Which strain along [0001] under uniaxial stress gives GaInP2 (R3m) the volume per atom we want

This search looks for the strain along [0001] under uniaxial stress that gives GaInP2 (R3m) a volume per atom of 22.82 Å³, within 0.01 Å³. All runs use PBEsol in VASP. Runs can only be done at the following settings: 0, +0.5, +1 and +1.5 %.

The first run, at 0 %, gives 22.70 Å³. We know that stretching a crystal usually gives it more volume. With the current value too low, that points toward +0.5 %, which comes out at 22.77 Å³. Drawing a straight line through the last two results puts the target near +0.86 %. We run the closest setting, +1 %, and get 22.83 Å³. That lands within the tolerance, so we are done after three runs.